The aim is to find the biaxial strain in the (0001) plane at which CrWSe2S2 (P3m1) has a minimum direct gap of 1.05 eV, within 0.01 eV. Method: HSE06 in VASP. Structures had been relaxed with PBE+D3(BJ) before these calculations. The search is limited to -3, -2, -1 and 0 %, as runs at other settings are not possible.

The first run, at 0 %, gives 1.00 eV. Starting at the extreme setting left a value that is too low. Every remaining setting lies on one side. The next run uses −1 % and gives 1.05 eV. This meets the target of 1.05 eV within the tolerance, and the search ends after two runs.